To find the share of S replaced by P that gives TaAgS3 (Cmcm) a lattice parameter c of 7.7384 Å within 0.0020 Å, I ran a series of r2SCAN calculations with the unnamed code. Only a fixed set of settings could be run, namely 0, 5.56, 8.33 and 16.67 %.

I began at 5.56 %, which gave 7.7575 Å. The value was too high. Since one run alone does not indicate the direction, a second run followed at 16.67 %, giving 7.7375 Å. Since this value lies within the tolerance, no further runs were needed, and the search took two runs in total. An interpolation between the runs places the exact value of 7.7384 Å at about 16.17 %.